This report tracks a search: we vary the share of As replaced by Sb for AlTlAsP (P3m1) until its mean nearest-neighbour distance reaches 2.443 Å within 0.003 Å, calculating with PET-OMat-S+D3(BJ) in UPET. We restrict the search to 0, 33.3, 66.7 and 100 %, since the setup allows runs at these settings only.

The first result is 2.464 Å, at 33.3 %. This is too high, and one run does not show which way to go, so we make a second run at 0 %. It gives 2.445 Å. That meets the tolerance, and the search for 2.443 Å ends here.